We search for the pressure that brings the band gap of La2SO2 (P-3m1) to 3.189 eV ± 0.004 eV, using PBE in Elk. All structures were taken from an earlier relaxation with PBEsol. No settings other than 0, 2, 4, 6 and 8 GPa can be run.

At 0 GPa, the first calculation yields 3.103 eV.

Too low a value from the first run, made at the outermost setting, leaves one side to search. Running 4 GPa next yields 3.172 eV.

The last step did not go far enough. Continuing in the same direction to 6 GPa yields 3.190 eV.

This is within the tolerance, so the search ends after three runs.

Between the runs, interpolation gives about 5.89 GPa for exactly 3.189 eV.